The aim is to find a crystal among 15 crystals of two elements whose mean nearest-neighbour distance is 2.748 Å, accurate to 0.050 Å. Candidates are run one at a time with SCAN in VASP 6.6.1. Below, each candidate is listed with its known mean atomic mass.

```
candidate    structure  mean atomic mass (u)
Co2Pd        CdI2 type                    75
TiC            WC type                    30
LuTe           WC type                   151
NiSi             P2_13                    43
NbSi2           I4/mmm                    50
SiC        zinc blende                    20
AlIr         CsCl type                   110
GaAs         rock salt                    72
SiO2            P6_222                    20
ScAg         CsCl type                    76
VPt3        Cu3Au type                   159
InSb       zinc blende                   118
LiB           P6_3/mmc                     9
Au3Sn            Fm-3m                   177
InTe         rock salt                   121
```

Previous results for crystals of two elements point to a trend: a higher mean atomic mass mostly comes with a larger mean nearest-neighbour distance. The search follows this trend.

The search begins with Au3Sn, giving 2.900 Å. Too high, then, so we look for a lower mean atomic mass and pick VPt3 (159 u). The result is 2.726 Å. That matches the target of 2.748 Å, and the search stops after two runs.